# Matching a wanted volume per atom within crystals of space group P6_3/mmc

Which of 13 crystals of space group P6_3/mmc has a volume per atom of 12.737 Å³, within 0.400 Å³? We calculate the volume per atom one candidate at a time with PBEsol in GPAW 26.7.0.

The mean atomic mass is already known for every candidate and is listed in the table below.

| candidate | mean atomic mass (u) |
|---|---|
| InAuO2 | 85.95 |
| Ca3ReH7 | 28.50 |
| ZrOs2 | 157.23 |
| Be2Ru | 39.70 |
| BaCoO3 | 48.85 |
| InCuO2 | 52.59 |
| InAgO2 | 63.67 |
| InAuPd | 139.40 |
| ZnSe | 72.18 |
| Ca2Ge | 50.93 |
| LuGaO3 | 58.54 |
| HfCd2 | 134.44 |
| Ga2InAu2 | 129.64 |

The choice of candidates was guided by earlier results for crystals of space group P6_3/mmc, in which a higher mean atomic mass mostly came with a larger volume per atom.

The first candidate is ZnSe, whose volume per atom comes out as 22.132 Å³.

Since the result lies above the target, we turn to a crystal with a lower mean atomic mass, namely Be2Ru (39.70 u), which yields 9.416 Å³.

Following a linear estimate of about 48.18 u for the mean atomic mass, we choose BaCoO3, the closest remaining candidate at 48.85 u, and obtain 12.887 Å³.

The search thus ends with this crystal as the one that was sought.